Runs with LDA in SIESTA 5.4.2 search for the biaxial strain in the (0001) plane that brings the strain normal to the plane of CuCl (wurtzite) to 3.973 %, within 0.400 %. The available settings are -3, -1.5, +1.5 and +3 %, and nothing in between can be run.

Run one: -1.5 %, giving 1.856 %.

Because a crystal that is stretched in a plane usually gets thinner across it, a value that is too low calls for a move toward -3 %. There the result is 3.713 %.

This lies within the tolerance. Done in two runs.